## The maximum zone-centre phonon frequency without LO shift of elemental crystals and the choice of a crystal

Calculations with SevenNet-l3i5 in SevenNet, one candidate at a time, are to find which of 13 elemental crystals has a maximum zone-centre phonon frequency without LO shift of 1192.03 cm⁻¹ within 40.00 cm⁻¹. Earlier calculations give the volume per atom of each candidate, as listed in the table below.

| candidate | volume per atom (Å³) |
|---|---|
| Os (hcp) | 14.354 |
| Nb (hcp) | 18.974 |
| Sb (R-3m) | 32.085 |
| Ta (hcp) | 18.873 |
| Ge (diamond) | 23.759 |
| Si (diamond) | 20.421 |
| Ga (Cmce) | 20.359 |
| C (diamond) | 5.693 |
| Sn (I4_1/amd) | 28.362 |
| Sn (diamond) | 36.825 |
| Mg (hcp) | 22.914 |
| C (P6_3/mmc) | 5.718 |
| Li (hcp) | 20.092 |

In elemental crystals, as earlier results show, the maximum zone-centre phonon frequency without LO shift mostly falls as the volume per atom rises, being lower where the volume per atom is larger, and the choice follows this.

For Os, the first candidate, the maximum zone-centre phonon frequency without LO shift comes out as 193.20 cm⁻¹. This result is too low, so a crystal with a smaller volume per atom is taken next: C (diamond), with a volume per atom of 5.693 Å³. It gives 1182.87 cm⁻¹. This is the crystal in question, and no further candidates need be examined.